This search looks for the pressure at which the mean nearest-neighbour distance of BaSrPt2O6 (P-6m2) comes to 2.177 Å, within 0.001 Å, using r2SCAN in VASP 6.6.1. Our setup supports runs at 0, 2.5, 5 and 7.5 GPa only.

At 7.5 GPa, the first calculation yields 2.161 Å. The value so far is too low. Since pressure usually brings the atoms closer together, the search moves to 2.5 GPa, which gives 2.177 Å. The target of 2.177 Å is met within the tolerance, so no further run is needed.